## Finding the thickness of a film with (101) faces that gives Zr2Ni (I4/mcm) the desired mean nearest-neighbour distance

The search described below seeks the thickness of a film with (101) faces at which Zr2Ni (I4/mcm) has a mean nearest-neighbour distance of 2.6027 Å, within 0.0040 Å, with every run done with r2SCAN in VASP 6.6.1. Runs are available at 4, 6, 8 and 10 Å and at no other settings, which means the setting in question can only be one of these.

The initial run is made at 10 Å and gives 2.6252 Å.

The first run sat at one end of the available settings, and its value came out too high. That left settings on one side only, so the search moved to 8 Å, which gave 2.6052 Å. Since the value is within the tolerance, the search ends at this run, having used two runs in total.